Calculations with SevenNet-l3i5 in SevenNet are used to find at which biaxial strain in the (001) plane the strain normal to the plane of SnO2 (rutile) comes to 0.7 %, within 0.1 %. The choice of setting is limited to -2, -1, +1 and +2 %.

We start at +1 %. The result is −0.7 %. So far the value is too low. We know that a crystal that is stretched in a plane usually gets thinner across it. The search therefore moves to −2 % and obtains 1.5 %.

Drawing a straight line through the last two results gives about −0.9 %. At −1 %, the nearest setting, the result is 0.7 %. This is within the tolerance, so the search ends.